The aim was to find, among 14 crystals that contain ruthenium, a crystal with a net spin moment per atom of 0.746 μB within 0.050 μB. Calculations used LAK in VASP, one candidate after another. All structures were first relaxed with PBEsol. The table below lists the density of states near the Fermi level of each candidate from earlier calculations.

| candidate | structure | DOS within 0.2 eV of the Fermi level (states/eV per atom) |
|---|---|---|
| Co3Ni2Ru3 | Pmm2 | 0.92 |
| TaRuO4 | Cmmm | 0.27 |
| MnCoRu2Ge2 | P3m1 | 0.40 |
| SrRuO3 | cubic perovskite | 0.23 |
| Sr2TiRuO6 | I4/m | 0.22 |
| FeRu2Sn | Heusler | 0.44 |
| Co2NiRu | P3m1 | 0.88 |
| RuWO5 | I4mm | 0.35 |
| Co3RuSi4 | R3 | 0.29 |
| CoNiPtRu | Pmmm | 0.35 |
| AlCo2Ru | Heusler | 0.21 |
| Sr2NbRuO6 | P4/mmm | 0.13 |
| CoNi2Ru | R-3m | 1.12 |
| IrRu | Cmmm | 0.84 |

Among crystals that contain ruthenium, a higher density of states near the Fermi level mostly goes with a larger net spin moment per atom, according to earlier results. This trend guided the search.

We began with Sr2NbRuO6, which gives 0.100 μB.

To raise the result, we chose MnCoRu2Ge2, whose density of states near the Fermi level is higher (0.40 states/eV per atom). This gives 0.751 μB.

This crystal meets the target of 0.746 μB, and the search ends.